For InN (wurtzite), we search for the share of N replaced by P that gives a volume per atom of 17.98 Å³ within 0.50 Å³, calculating each setting with MACE-MPA-0+D3(BJ) in MACE 0.3.16. Keep in mind that calculations are available only at 0, 25, 50, 87.5 and 100 %, so the answer has to be one of these settings.

We start at 100 % and obtain 25.89 Å³.

Result of the first run, at an extreme setting: too high. Settings on one side are therefore excluded, and 50 % is run next. It gives 19.86 Å³.

A linear estimate from the last two points puts the target near 34 %. We take the closest setting, 25 %, and obtain 17.64 Å³.

This meets the target of 17.98 Å³ within the tolerance, so no further runs are needed.